Using PET-OMat-S in UPET 0.3.1, I looked for the strain along [0001] under uniaxial stress at which the volume per atom of TlIr2Pb2 (P-3m1) equals 22.64 Å³ to within 0.01 Å³. Only the following settings could be computed: -1.2, 0, +1.2 and +2.4 %.

I began with 0 %, which gives 22.60 Å³. So far the value was too low. It is well established that stretching a crystal usually gives it more volume, so the next setting to try was +2.4 %, and it gave 22.70 Å³. Drawing a straight line through the last two results, I expect the target near +1.0 %. I ran the closest available setting, +1.2 %, and got 22.65 Å³. That is close enough to the target of 22.64 Å³, so the search ends after three runs.